We look for the strain along [11-20] under uniaxial stress that gives AlN (wurtzite) a minimum direct gap of 5.38 eV, to within 0.01 eV, using HSE06 in VASP. Before these calculations, another method, PBEsol, relaxes the crystal structures. The setup allows runs at 0, +1, +2 and +3 % and at no other settings.

At 0 % the calculation returns 5.54 eV. Since the first run already uses an extreme setting and its value is too high, the search can only move one way. +2 % is next and gives 5.38 eV. That lies close enough to 5.38 eV, and the search ends after two runs.